Finding the biaxial strain in the (0001) plane that gives Na3TaH6O7 (R3) a target minimum direct gap

At which biaxial strain in the (0001) plane does the minimum direct gap of Na3TaH6O7 (R3) come to 4.35 eV, within 0.01 eV? Calculations with LDA in VASP answer this. Before these calculations, the crystal structures had been relaxed with PBE. The data set covers 0, +0.8, +1.6 and +2.4 % and no intermediate settings.

A first calculation at 0 % yields 4.46 eV. With the first run at an extreme setting and a result above the target, there is no room to go further out. The search continues with +0.8 % and obtains 4.41 eV. The last two runs, joined by a straight line, point to about +1.76 %. The nearest setting available is +1.6 %, and it gives 4.35 eV. This is within the tolerance, so the search ends here.